I wanted to know at which pressure the density of Ba (bcc) would come to 4.431 g/cm³, within 0.080 g/cm³. This was worked out with PBEsol calculations in the unnamed code. For this question, the available settings were 0, 1.5, 3 and 4.5 GPa, and each run used one of these values.

The first run, at 0 GPa, gave 3.920 g/cm³. At this point the value was too low. From physics, pressure raises the density. Following this, 3 GPa was run next and gave 4.971 g/cm³. A straight line through the last two runs reached the target at about 1.5 GPa. The nearest available setting was 1.5 GPa, which gave 4.486 g/cm³. As this was close enough to 4.431 g/cm³, the search was finished.